Which of 11 crystals of space group R3m has a maximum zone-centre phonon frequency without LO shift of 919.5 cm⁻¹, within 20.0 cm⁻¹? To answer this, the maximum zone-centre phonon frequency without LO shift of one candidate after another is calculated with PBE in VASP 6.6.1.

Each candidate's mean atomic mass, which is already available, is given in the table below.

| candidate | mean atomic mass (u) |
|---|---|
| AlInAsP | 62 |
| MgTiO3 | 24 |
| Ga3B2SbAs4 | 65 |
| Al4As3P | 45 |
| LiBS2 | 20 |
| AlAuN2 | 63 |
| Mg2AsCl | 40 |
| ZnGeN2 | 42 |
| AlBN2 | 16 |
| Nb2MnCoSb2 | 91 |
| MgZn4S5 | 45 |

Previous work on crystals of space group R3m indicates that a higher mean atomic mass usually accompanies a lower maximum zone-centre phonon frequency without LO shift. This relation helps decide which candidate to try next.

For ZnGeN2, the first candidate, the result is 741.4 cm⁻¹. Since the last result is too low, MgTiO3 is chosen next for its lower mean atomic mass of 24 u. The calculation gives 708.1 cm⁻¹. The result for MgTiO3 moved away from the target, contrary to the rule of thumb, so the mean atomic mass is evidently not all that counts. The search continues. To raise the value toward the target, we move to a lower mean atomic mass with AlBN2, whose mean atomic mass is 16 u. Its result is 1006.1 cm⁻¹. A straight line through the last two results puts the target at a mean atomic mass of about 18 u. Of the crystals left, LiBS2 comes nearest (20 u), and it gives 927.0 cm⁻¹. This crystal is therefore the one that was looked for, and the search ends here.